This search goes through 17 crystals that contain aluminium, one at a time, until one shows a minimum direct gap of 1.136 eV within 0.200 eV. Method: PBEsol0 in VASP. Relaxation was done separately, with PBE, ahead of these calculations. The table gives the mean atomic mass of each candidate, known in advance.

| candidate | structure | mean atomic mass (u) |
|---|---|---|
| LaAlO3 | P3m1 | 42.78 |
| AlGaBN3 | P3m1 | 24.92 |
| Al4Ga2Sb4AsP | P3m1 | 70.03 |
| Al3GaIn2P6 | P3m1 | 47.18 |
| Al5Sb2As2P | Cm | 55.92 |
| AlN | wurtzite | 20.49 |
| Al2Ga4As3P3 | P3m1 | 54.21 |
| AlGa6As5P2 | Cm | 62.99 |
| AlP | zinc blende | 28.98 |
| YScAl2O6 | P-3m1 | 28.38 |
| Sc2AlBiO6 | R3 | 42.19 |
| AlGa2BAs4 | Pm | 59.62 |
| LaSc2AlO6 | R3 | 35.18 |
| ScAl2BiO6 | R3 | 40.39 |
| Al2Sb4As3P3 | P3m1 | 71.56 |
| AlGaInP3 | P3m1 | 50.74 |
| Al2BAsN4 | Pm | 24.47 |

Earlier results for crystals that contain aluminium show that those with a higher mean atomic mass mostly have a smaller minimum direct gap. This guides the choice.

A first calculation for AlP gives 4.577 eV.

The value lies above the target. A higher mean atomic mass is called for, and AlGa2BAs4, at 59.62 u, gives 2.003 eV.

Following a straight line through the last two results, a mean atomic mass of about 69.94 u should fit. Al4Ga2Sb4AsP, with 70.03 u, is the nearest remaining and gives 1.375 eV.

That is too high, so the next candidate should have a higher mean atomic mass: Al2Sb4As3P3, with 71.56 u, which gives 1.271 eV.

The search ends here, with this crystal as the answer.